For SiGe (zinc blende), we look for the share of Si replaced by Pb at which the mean nearest-neighbour distance comes to 2.570 Å, allowing 0.020 Å either way. We use PET-MAD-S 1.6 in UPET for each calculation. Only the settings 0, 25, 50, 75 and 100 % can be used for the runs, so we have to pick from this list.

At 0 %, the first calculation gives 2.405 Å. Here is what we know so far: the first run used the end of the range, and its value is too low. The remaining settings all lie on one side of it. Trying 25 % next, we get 2.465 Å. With a straight line through the two latest results, we expect the target near 69 %. The nearest setting we have is 75 %, and there we get 2.566 Å. This falls within the tolerance, so the search is finished.

The runs described so far are gathered in the table below, from first to last.

```
share replaced (%)	mean nearest-neighbour distance (Å)
0	2.405
25	2.465
75	2.566
```